The task is to find the biaxial strain in the (0001) plane at which HfTi2V2N5 (R3m) has a volume per atom of 9.752 Å³, within 0.010 Å³. The calculations are carried out with SevenNet-l3i5 in SevenNet. The set of available settings is limited to -1.6, -0.8, 0, +0.8 and +1.6 %.

The first calculation is made at -0.8 % and gives 9.626 Å³. The value so far is too low. Since stretching a crystal usually gives it more volume, the next setting should be 0 %, which gives 9.685 Å³. A linear estimate from the last two runs puts the target at about +0.91 %. The nearest setting we can use is +0.8 %, giving 9.748 Å³. With 9.748 Å³ at +0.8 %, the target is met, after three runs in all.